## Finding the strain along [010] under uniaxial stress that gives WMo2Si6 (C222) a chosen maximum zone-centre phonon frequency without LO shift

At which strain along [010] under uniaxial stress does the maximum zone-centre phonon frequency without LO shift of WMo2Si6 (C222) come to 421.0 cm⁻¹, within 1.0 cm⁻¹? Calculations with PBEsol in VASP 6.6.1 answer this. Runs are available only at the following settings: -4.5, -3, -1.5 and 0 %.

Starting at -4.5 %, the calculation gives 461.0 cm⁻¹. A first run at the edge of the range gave too high a value. There is nothing further out to try, so the search moves inward to -1.5 %, which yields 424.1 cm⁻¹. That moved in the right direction, though not far enough. The next run, at 0 %, gives 421.1 cm⁻¹. That is within the tolerance of the target, so the search ends after three runs in total.